To find the biaxial strain in the (001) plane for which the minimum direct gap of HfSnTe4 (I-4) is 0.515 eV (within 0.005 eV), I ran a series of PBE calculations in VASP. Only -2.4, -1.2, 0, +1.2 and +2.4 % can be used as settings.

A first run at 0 % results in 0.587 eV.

This is above the target, and a single run does not show which way to go, so I made a second run at -2.4 %. It gives 0.514 eV. The value is within the tolerance, so the search was complete after two runs.